# Selecting from crystals that contain silicon by effective hole mass

Runs with SCAN in VASP are used to find a crystal with an effective hole mass of 1.71 mₑ, within 0.05 mₑ. There are 11 crystals that contain silicon to choose from, and they are calculated one at a time. Before these calculations, all structures were relaxed with PBE. Earlier calculations give the band gap for every candidate. They are listed below.

```json
[
  {"candidate": "Si2GeSnO8", "structure": "Cmmm", "band gap (eV)": 2.8},
  {"candidate": "SiGeO4", "structure": "I4_1md", "band gap (eV)": 3.3},
  {"candidate": "ZrSi2GeO8", "structure": "P2/m", "band gap (eV)": 1.9},
  {"candidate": "Si4GeC5", "structure": "R3m", "band gap (eV)": 1.5},
  {"candidate": "HfTi2Si3C6", "structure": "P31m", "band gap (eV)": 1.4},
  {"candidate": "Si2N2O", "structure": "Cmc2_1", "band gap (eV)": 5.4},
  {"candidate": "HfSiN2O", "structure": "Cm", "band gap (eV)": 3.5},
  {"candidate": "TiSiO4", "structure": "Cmmm", "band gap (eV)": 1.5},
  {"candidate": "Hf2Si3C5", "structure": "R3m", "band gap (eV)": 1.1},
  {"candidate": "Si2Ge3Sn", "structure": "I-4m2", "band gap (eV)": 0.4},
  {"candidate": "Si4SnC5", "structure": "R3m", "band gap (eV)": 0.7}
]
```

Within crystals that contain silicon, the effective hole mass is mostly larger where the band gap is larger. This rule from earlier results directs the search.

The first candidate is Si2Ge3Sn. Its effective hole mass comes out as 0.07 mₑ. The result is too low. So the search turns to a larger band gap. The choice is HfSiN2O, at 3.5 eV. Its result is 1.41 mₑ. The target is higher than this. A larger band gap is needed. Si2N2O, with 5.4 eV, yields 2.36 mₑ. This search found no crystal that meets the target of 1.71 mₑ. After three runs, the expected band gap lies between 3.5 eV and 5.4 eV. None of the candidates not yet tried has a value there. The closest result came from HfSiN2O, at 1.41 mₑ.